Crystals of four elements: screening for a target volume per atom

This entry records a search among 12 crystals of four elements for one with a volume per atom of 14.108 Å³, to within 0.700 Å³. Candidates are calculated one after another using PBEsol in GPAW. For all candidates, the mean atomic mass is available in advance. The values are as follows.

<table>
<tr><th>candidate</th><th>structure</th><th>mean atomic mass (u)</th></tr>
<tr><td>SnPbSeS</td><td>I-4m2</td><td>109</td></tr>
<tr><td>HfNbCN</td><td>P3m1</td><td>74</td></tr>
<tr><td>AlCd2AuTe4</td><td>I-42m</td><td>120</td></tr>
<tr><td>Al2Cu2Au3Pd2</td><td>P3m1</td><td>109</td></tr>
<tr><td>Ag2H2SO</td><td>Pm</td><td>44</td></tr>
<tr><td>Nb4Al2CN</td><td>P-3m1</td><td>56</td></tr>
<tr><td>Na2AgSbBr6</td><td>Fm-3m</td><td>76</td></tr>
<tr><td>Si6GeSn3C2</td><td>Cm</td><td>52</td></tr>
<tr><td>AlGaSbAs</td><td>I2_12_12_1</td><td>73</td></tr>
<tr><td>MgHg3Te2Se2</td><td>P3m1</td><td>130</td></tr>
<tr><td>KLiNb2Se4</td><td>P-3m1</td><td>68</td></tr>
<tr><td>AlB3Sb2As2</td><td>Cmm2</td><td>57</td></tr>
</table>

In earlier work on crystals of four elements, crystals with a higher mean atomic mass have mostly shown a larger volume per atom. The next candidate is chosen with this in mind. First, Na2AgSbBr6 was calculated, giving 32.924 Å³. As the value is too high, the search moved to a lower mean atomic mass, choosing Ag2H2SO (44 u). The calculation gave 13.908 Å³. The result matches the target of 14.108 Å³, so this is the crystal that was looked for. The search took two runs.